For TaVMoSi6 (P2), we search for the biaxial strain in the (001) plane that gives a density of states near the Fermi level of 0.349 states/eV per atom within 0.005 states/eV per atom. The runs use PBEsol in FLEUR. Before these calculations, all structures had been relaxed with PBE. Calculations are available only at -2.4, -1.2, 0, +1.2 and +2.4 %.

At 0 %, the result is 0.405 states/eV per atom. This is too high. One run does not show which way to go. A second run at +2.4 % gives 0.457 states/eV per atom. A straight line through the last two runs reaches the target at about -2.6 %. The nearest available setting is -2.4 %. It gives 0.351 states/eV per atom. This value is close enough to 0.349 states/eV per atom. The search is complete after three runs.